# A target density among crystals with the rutile structure

There are 11 crystals with the rutile structure to choose from. We want a density of 9.42 g/cm³, with a tolerance of 0.20 g/cm³. VASP computes one candidate at a time with rSCAN.

For every candidate, the mean atomic mass is already known. It is listed below.

```
candidate  mean atomic mass (u)
IrO2                      74.74
ZnF2                      34.46
IrS2                      85.45
SnO2                      50.24
GeO2                      34.88
ZrO2                      41.07
IrSe2                    116.72
HfO2                      70.16
MgF2                      20.77
TiO2                      26.62
SiO2                      20.03
```

Earlier results for crystals with the rutile structure show a pattern. Those with a higher mean atomic mass mostly have a higher density. This guides the choice. First candidate: SiO2, with a density of 4.28 g/cm³. The value is too low. We choose IrO2, whose mean atomic mass is higher, at 74.74 u. It returns 11.58 g/cm³. Draw a straight line through the last two points. It meets the target near a mean atomic mass of 58.55 u. SnO2 is closest, at 50.24 u, and yields 6.93 g/cm³. The last two results define a straight line. It reaches the target at a mean atomic mass of roughly 63.36 u. The nearest candidate left is HfO2, at 70.16 u, which gives 9.44 g/cm³. This crystal meets the target of 9.42 g/cm³. The search stops here.